# Tuning the maximum zone-centre phonon frequency without LO shift of Sc3In2N5 (I4/mmm) by changing the biaxial strain in the (001) plane

Here we want to know what biaxial strain in the (001) plane brings the maximum zone-centre phonon frequency without LO shift of Sc3In2N5 (I4/mmm) to 652 cm⁻¹, within a tolerance of 1 cm⁻¹. Each step is a calculation with r2SCAN+D3(BJ) using the unnamed plane-wave code. Before you choose, check which settings are available. The calculations exist only for 0, +0.5, +1 and +1.5 %.

To begin, a run at 0 % yields 647 cm⁻¹. With the first run at the end of the range and its value too low, the settings on one side are all that is left. The run with +1 % gives 657 cm⁻¹. Using a straight line through the two latest results, the estimate is about +0.50 %. The closest setting we can use is +0.5 %, and it yields 652 cm⁻¹. Here the result matches the target of 652 cm⁻¹ within the tolerance, and the search ends.